This search uses r2SCAN in VASP 6.6.1 to find out at which biaxial strain in the (110) plane the mean nearest-neighbour distance of AlB3N4 (P-4m2) comes to 1.6149 Å, within 0.0020 Å. The available settings are limited to -3, -1.5, 0, +1.5 and +3 %.

First up is 0 %, giving 1.6264 Å. The value so far is too high. Since stretching a crystal usually moves its atoms apart, the next run uses -1.5 %, which gives 1.6155 Å. Close enough to 1.6149 Å, so no further runs are needed.